Finding the pressure that gives Si7C5 (P3m1) a chosen lattice parameter c

At which pressure does the lattice parameter c of Si7C5 (P3m1) come to 16.098 Å? The tolerance is 0.010 Å. To answer this, I ran MEAM calculations in LAMMPS. Results can be computed for 0, 1.5, 3, 4.5 and 6 GPa, but not for any other setting.

A first run is made at 1.5 GPa. It gives 16.050 Å. So far the result is too low. Since pressure usually shortens the lattice parameters, the next setting should be 0 GPa. The run with 0 GPa gives 16.102 Å. The result matches 16.098 Å within the tolerance. So the search stops after two runs. Interpolation between the runs suggests that 16.098 Å is reached exactly at about 0.12 GPa.